The target is a volume per atom of 16.76 Å³ (within 0.04 Å³) for ZrGa6W (C2/m). Calculations with PBE in GPAW locate the required biaxial strain in the (010) plane. Runs are available at -2, -1, 0, +1 and +2 % and at no intermediate values.

Initially, at +1 %, the value is 16.64 Å³.

The value so far is too low. Since stretching a crystal usually gives it more volume, the next run uses +2 % and gives 16.84 Å³.

For the target of 16.76 Å³, the two neighbouring settings +1 % and +2 % give results on either side, both outside the tolerance. Closest among them is +2 %, with 16.84 Å³. Drawing a straight line between the two results gives about +1.6 %.